At which biaxial strain in the (100) plane does Ti3TaSi4 (Pmmm) reach a density of 6.221 g/cm³, within 0.020 g/cm³? LDA calculations in VASP answer this. Runs are possible only at -2.4, -1.2, 0, +1.2 and +2.4 %.

At 0 %: 6.389 g/cm³. The value is too high. Since stretching a crystal usually lowers its density, the next setting is +1.2 %, which gives 6.310 g/cm³. A linear estimate puts the target at about +2.6 %, so +2.4 % is next and gives 6.231 g/cm³. The result is close enough to 6.221 g/cm³, so the search is complete after three runs.